Locating a prescribed band gap among crystals that contain germanium

Among 10 crystals that contain germanium, a crystal is sought whose band gap lies within 0.03 eV of 6.16 eV. The band gap is obtained candidate by candidate from GLLB-SC calculations in GPAW. All calculations start from structures that had previously been relaxed with rev-vdW-DF2. The search can draw on the mean atomic mass, which is known for each candidate and listed below.

```
candidate   structure  mean atomic mass (u)
Ge2NF            Aem2                  44.6
Ge4TeSeS2          Pc                  70.2
Ge2BrN         Pmn2_1                  59.8
GeBi3SbTe7       P3m1                 142.9
Ge8TeSe3S4         Cm                  67.1
GeBiSbTe4         R3m                 130.5
GeSnBi4S8        C2/m                  91.7
Ge2IN          Pmn2_1                  71.5
Ge2SbAsSe5       P3m1                  81.9
GeF2         fluorite                  36.9
```

Among crystals that contain germanium, earlier results indicate that a higher mean atomic mass mostly goes with a smaller band gap. The selection of candidates is guided accordingly.

The search started from Ge2NF, for which the calculated band gap is 1.25 eV.

The result lies below the target. Accordingly, GeF2 was selected, whose mean atomic mass of 36.9 u is lower. Its calculation yielded 6.18 eV.

This crystal meets the requirement, and the search is accordingly closed.